Finding the strain along [111] under uniaxial stress that gives Rb2KVF6 (Fm-3m) a target mean nearest-neighbour distance

Calculations with PBE in SIESTA are used to find out at which strain along [111] under uniaxial stress the mean nearest-neighbour distance of Rb2KVF6 (Fm-3m) equals 2.228 Å, to within 0.001 Å. Calculations are possible at -3.6, -2.4, -1.2 and 0 %. Settings in between these values are not covered.

A first run is made at 0 %. It gives 2.256 Å. The current result is too high. Since stretching a crystal usually moves its atoms apart, the next setting is chosen on the side that corrects this, which is −1.2 %. It gives 2.244 Å. A straight line through the last two runs reaches the target at about −2.8 %. The nearest available setting is −2.4 %, which gives 2.236 Å. The last two results define a straight line that reaches the target at about −3.6 %. Since the closest setting available is −3.6 %, the next run uses it and gives 2.228 Å. The search is complete after four runs, because this value is within the tolerance.